At what share of Cd replaced by Zn does the density of Cd4TeSe2S (Pmm2) come to 5.215 g/cm³, within 0.020 g/cm³? Calculations with r2SCAN in VASP answer this. The available settings are limited to 0, 25, 50, 75 and 100 %.

We start at 25 % and get 5.388 g/cm³. Too high so far. To see which way the value moves, we make a second run at 50 %, which gives 5.337 g/cm³.

Still short of the target, though closer. Going further, to 75 %, we obtain 5.255 g/cm³. The change helped but fell short, so we continue in the same direction to 100 %, which yields 5.176 g/cm³. No setting reaches the target. The settings 75 % and 100 % are neighbours, and the target of 5.215 g/cm³ lies between their results, but neither result is within the tolerance. The closer one is 100 %, with 5.176 g/cm³. A straight line between the two results would reach the target at about 88 %.